The question is what pressure brings the minimum direct gap of NaMgHBr2 (Pmmm) to 4.085 eV, give or take 0.008 eV. It is settled by PBE+D3(BJ) calculations in Quantum ESPRESSO. The structures used here were relaxed in advance at the PBEsol level. Runs are possible only at 0, 0.5, 1, 1.5 and 2 GPa.

Starting at 0 GPa, the value comes out at 3.996 eV. 1 GPa comes next and gives 4.086 eV. The opening run, made at the end of the range, came out too low, which left only one direction to search. This lies close enough to the target of 4.085 eV, and the search stops after two runs. Interpolated between runs, the value would be exactly 4.085 eV at about 0.989 GPa.